Finding the pressure at which the minimum optical phonon frequency of BaAl4 (I4/mmm) is 92.46 cm⁻¹, within 0.70 cm⁻¹, took several PBEsol calculations in GPAW, which I describe below. Runs are possible only at 0, 2, 4 and 6 GPa, so that is the set of settings to choose from.

I started at 0 GPa and got 77.90 cm⁻¹. Since the starting run sat at the extreme end of the range and its result was already too low, the search could only move the other way. I tried 4 GPa next and got 87.24 cm⁻¹. The last two runs, joined by a straight line, point to about 6.2 GPa. I ran the nearest setting available, 6 GPa, which came out at 92.72 cm⁻¹. Since this lies within the tolerance, the search was complete after three runs.